The question here is which of 12 crystals that contain sulfur reaches a bulk modulus of 37 GPa, give or take 1 GPa. We calculated the bulk modulus one candidate at a time, using rVV10 in the unnamed plane-wave code. Here are the volumes per atom of all the candidates, as found in earlier calculations.

| candidate | structure | volume per atom (Å³) |
|---|---|---|
| TiSn2Te2S4 | C2/m | 26.53 |
| TiSnSe2S2 | P3m1 | 23.35 |
| ThSe2S | Pm | 28.62 |
| Ga4Te2SeS | Cm | 27.86 |
| Zn2HgS3 | P1 | 20.55 |
| WMoSe2S2 | P-6m2 | 19.91 |
| Si3GeS8 | I-42m | 21.63 |
| GaTlSeS | P-6m2 | 27.16 |
| InBiS3 | R3m | 24.94 |
| Ga2S5 | C2/m | 21.98 |
| GeSnBi4S8 | C2/m | 25.88 |
| NbVS4 | P-6m2 | 19.10 |

Earlier results for crystals that contain sulfur show that those with a larger volume per atom mostly have a lower bulk modulus. We used this to guide which candidate to try.

We started with TiSn2Te2S4, which gives 29 GPa. The result is too low. TiSnSe2S2, with a volume per atom of 23.35 Å³, is a candidate with a smaller volume per atom, and it gives 37 GPa. This crystal fits the target of 37 GPa, and the search ends after two runs.